**Finding the strain along [0001] under uniaxial stress that gives BN (wurtzite) a target minimum direct gap**

The study seeks the strain along [0001] under uniaxial stress at which BN (wurtzite) has a minimum direct gap of 9.451 eV, within 0.040 eV. We run G0W0@PBE in ABINIT 10.8.3 to find it. The structures come from a prior relaxation with PBEsol. Runs are available at 0, +1, +2 and +3 % and at no other setting.

The search begins at 0 %, which gives 10.277 eV. With the first run at an end setting already too high, the search continues in the one direction left open. It tries +2 % and obtains 9.859 eV.

The value moves toward the target without reaching it, so the next run goes further, to +3 %, and yields 9.429 eV. The value is close enough to the target, so the search concludes after three runs.